We want the share of Cd replaced by Mg at which CdSe (zinc blende) has a lattice parameter a of 5.937 Å, give or take 0.007 Å. I used PBEsol in the unnamed plane-wave code to find it. Any run would have to use one of 0, 25, 50, 75 and 100 %.

Starting at 50 %, I got 6.008 Å. That is too high. One run doesn't show which way to go, so I made a second one at 75 %. It gives 5.972 Å. From the last two runs, a linear estimate gives about 99 %. The closest available choice is 100 %. The result there is 5.937 Å. That is within the tolerance, so the search stops here.